This entry determines, by calculations with PBE in the unnamed code, the share of Zn replaced by Mg that brings the lattice parameter b of Zn2Cd4PdPt (Pmm2) to 4.6775 Å within 0.0060 Å. The settings open to calculation are restricted to 0, 25, 50, 75 and 100 %.

The initial run is made at 25 % and gives 4.6218 Å. The value falls short of the target. As one run does not reveal the direction, 75 % is tried next, giving 4.6752 Å. That result lies within the tolerance, and the search is complete.